### Matching a wanted electron affinity among films that contain aluminium

The goal is a crystal with an electron affinity of 2.6 eV, within 0.1 eV, from a pool of 12 films that contain aluminium. Calculations with HSE06@PBE, run in GPAW, check the candidates one by one. The structures themselves come from an earlier relaxation with r2SCAN. The table shows the band gap for every candidate, taken from earlier calculations.

| candidate | crystal structure | film | band gap (eV) |
|---|---|---|---|
| Al2GaB3N6(10-10) | P31m | 4.3 Å | 3.218 |
| AlGaSbAs(11-20) | P3m1 | 8.4 Å | 1.590 |
| Li3AlGa2Se3S3(010) | Cm | 11.0 Å | 3.048 |
| AlGaBAs3(11-20) | P3m1 | 9.6 Å | 1.204 |
| Al2GaAsP2(010) | Imm2 | 7.8 Å | 1.940 |
| AlInAsP(100) | Pmn2_1 | 8.2 Å | 2.059 |
| NbAlO4(001) | C2/m | 6.2 Å | 5.723 |
| AlGa2N3(100) | Imm2 | 4.7 Å | 2.534 |
| Al2SbP(11-20) | P3m1 | 14.3 Å | 1.288 |
| AlN(001) | rock salt | 18.2 Å | 4.423 |
| Al4GaSb5(010) | Imm2 | 10.9 Å | 1.115 |
| AlAs(10-10) | wurtzite | 3.5 Å | 3.273 |

Among films that contain aluminium, a larger band gap has mostly gone with a smaller electron affinity in earlier results, and the search uses this to pick candidates.

1. First up is Al4GaSb5(010), which gives 3.9 eV.
2. The result lies above the target. We move to a crystal with a larger band gap, Al2GaB3N6(10-10) (3.218 eV), and get 2.6 eV.

This crystal meets the target, and the search stops here.